At which biaxial strain in the (0001) plane does the minimum direct gap of GaAlN2 (P3m1) reach 2.439 eV, within 0.010 eV? We answer this with PBE calculations in PySCF. Only the settings 0, +0.75, +1.5 and +2.25 % are available for runs.

The search begins at +0.75 %, which gives 2.659 eV. The value is too high. With only one run we cannot yet tell which direction lowers it, so a second run follows at 0 %: 2.707 eV. Wrong direction. Going to the other side, at +2.25 %, gives 2.444 eV. This is within the tolerance, so the search stops here.